PET-OMat-S calculations in UPET are used to find at which share of Fe replaced by Ru the volume per atom of FeSn (P6/mmm) equals 18.67 Å³, within 0.09 Å³. The accessible settings are limited to 0, 33.3, 66.7, 83.3 and 100 %, and no intermediate values can be run.

The search starts at 83.3 %, which gives 19.83 Å³. Since the value is too high and a single run gives no direction, a second run follows at 66.7 %, giving 19.58 Å³. A straight line through the last two runs reaches the target at about 6 %. The nearest available setting is 0 %, which gives 18.14 Å³. Drawing a straight line through the last two results points to about 25 %. At 33.3 %, the nearest setting available, the result is 18.69 Å³. That result lies within the tolerance, so the search stops here after four runs.

In order of execution, the runs discussed so far are summarized below.

```json
[
  {"share replaced (%)": 83.3, "volume per atom (Å³)": 19.83},
  {"share replaced (%)": 66.7, "volume per atom (Å³)": 19.58},
  {"share replaced (%)": 0, "volume per atom (Å³)": 18.14},
  {"share replaced (%)": 33.3, "volume per atom (Å³)": 18.69}
]
```